Which of 11 crystals of space group Immm has a density of states near the Fermi level of 0.384 states/eV per atom, within 0.008 states/eV per atom? The density of states near the Fermi level is calculated with r2SCAN in the unnamed plane-wave code, one candidate at a time.

For every candidate, the mean atomic mass is known in advance, as the table shows.

```
candidate  mean atomic mass (u)
Ba3LaBi2                    161
NiW2B2                       90
CoW2B2                       90
Hf2AlSi2                     88
Lu2AlSi2                     87
CoNi2Si6                     38
HfNbSi2                      82
Co2MoB4                      37
Co2RuSi6                     43
NbCu2                        73
NiRu2Si6                     48
```

The choice is guided by a trend seen earlier for crystals of space group Immm: those with a higher mean atomic mass tend to have a higher density of states near the Fermi level.

First up is Lu2AlSi2, which gives 0.429 states/eV per atom. That is too high, so a crystal with a lower mean atomic mass is next: HfNbSi2, whose mean atomic mass is 82 u. It gives 0.378 states/eV per atom. That is a match, which ends the search after two runs.